## Screening crystals of four elements for a given value of minimum direct gap

Which of 12 crystals of four elements has a minimum direct gap of 1.55 eV, within 0.10 eV? The minimum direct gap is calculated with PBE in VASP 6.6.1, one candidate at a time. For each candidate, the formation energy is already known from earlier calculations and is given below.

```
candidate    structure  formation energy (eV/atom)
Mo2TeSO12         I4mm                      −1.204
LaAl2SbO6          R32                      −2.633
Cs3BiSbBr9        P3m1                      −1.330
GePb5Se2S4        C2/m                      −0.468
Ca2TiSnO6         Pmm2                      −2.605
Al3Ga3In2N8         Pm                      −0.603
LaSc2BiO6        I-42m                      −2.859
SrCaHf2O6        I-42m                      −3.381
Al2GaIn2P5         R3m                      −0.397
TiTaAlO6        P4_2nm                      −2.952
Ba2CaHf3O9        Amm2                      −3.341
Zr2Pt2SiGe         R3m                      −1.021
```

Since earlier results for crystals of four elements show that those with a higher formation energy mostly have a smaller minimum direct gap, the formation energy of each candidate offered a guide to where its minimum direct gap would lie. Starting with SrCaHf2O6, the calculation gives 4.21 eV. With the value too high, a candidate with a higher formation energy follows. Zr2Pt2SiGe, whose formation energy is −1.021 eV/atom, gives 1.59 eV. With a value of 1.59 eV, Zr2Pt2SiGe meets the target of 1.55 eV, after two runs in total.